Screening of crystals of space group I-42d for a target minimum optical phonon frequency

Which of 13 crystals of space group I-42d has a minimum optical phonon frequency of 105 cm⁻¹, within 4 cm⁻¹? Candidates were calculated one at a time using PBEsol in Quantum ESPRESSO.

Earlier calculations had given the following values of bulk modulus for the candidates.

| candidate | bulk modulus (GPa) |
|---|---|
| CdGeP2 | 73.7 |
| Mg2TeSe | 41.6 |
| BeGeN2 | 202.6 |
| AlGaBi2 | 42.4 |
| TiZnN2 | 172.1 |
| SiO2 | 23.2 |
| NaBO2 | 153.3 |
| MgGeAs2 | 56.9 |
| CuGeP2 | 94.8 |
| AgBO2 | 209.7 |
| TiCdN2 | 150.4 |
| ZnGeN2 | 182.6 |
| GaInN2 | 160.6 |

The choice was guided by earlier results for crystals of space group I-42d, among which a higher bulk modulus mostly went with a higher minimum optical phonon frequency.

The search started with GaInN2, which gave 137 cm⁻¹.

The value was above the target. TiCdN2 followed, with a lower bulk modulus of 150.4 GPa, and yielded 103 cm⁻¹.

This crystal matched the requirement, and the search ended after two runs.